## Search over strain along [0001] under uniaxial stress for a chosen basal-plane phonon-limited resistivity at 300 K of WC (WC type)

At which strain along [0001] under uniaxial stress does the basal-plane phonon-limited resistivity at 300 K of WC (WC type) come to 10.3 μΩ cm, within 0.3 μΩ cm? The search answers this with r2SCAN calculations in the unnamed code. Calculations are available only at -2.4, -1.2, 0, +1.2 and +2.4 %.

The search starts at 0 %. The result is 12.9 μΩ cm. This is above the target. A second point is needed to see the trend. At +1.2 % the value is 14.5 μΩ cm. The straight line through the last two points gives -2.0 %. The nearest possible setting is -2.4 %. There the value is 10.1 μΩ cm. The target of 10.3 μΩ cm is reached within the tolerance. The search ends after three runs.